We run VASP 6.6.1 with r2SCAN on SiGeSn (Cm) and change the share of Sn replaced by Pb until the lattice parameter c lands on 11.8227 Å, within 0.0200 Å. The settings we can actually compute are 0, 25, 50, 75 and 100 %, and that is the full list.

Running first at 75 %, we get 12.0472 Å.

That lands above the target. To see which way to go, we run a second time at 25 % and get 11.8928 Å.

We take a linear estimate through the last two runs: about 2 %. The nearest available setting, 0 %, gives 11.8231 Å.

Close enough: the result sits within the tolerance, so the search ends here.

The table below lists every run from above, in the order we ran them.

```
share replaced (%)    c (Å)
75                  12.0472
25                  11.8928
0                   11.8231
```